Goal: find the share of In replaced by Ga at which the volume per atom of InP (zinc blende) reaches 22.607 Å³, within 0.300 Å³. Calculations with PBEsol in VASP 6.6.1. The available settings are 0, 25, 50, 75 and 100 %, and no others can be run.

Starting at 25 %: 23.973 Å³. The value is above target. To find the direction, a second run at 50 % gives 22.626 Å³. Close enough to the target of 22.607 Å³. Search finished.